We look for the biaxial strain in the (001) plane that gives BaTiO3 (cubic perovskite) a volume per atom of 13.586 Å³, within 0.030 Å³, using PBE calculations in Quantum ESPRESSO 7.5. Keep in mind that calculations are possible at 0, +1, +2 and +3 % only.

The search begins at +2 %, which gives 13.403 Å³.
So far the result is too low, and it is known that stretching a crystal usually gives it more volume. The search therefore continues with +3 % and obtains 13.579 Å³.
With this, the result is within the tolerance and we stop after two runs.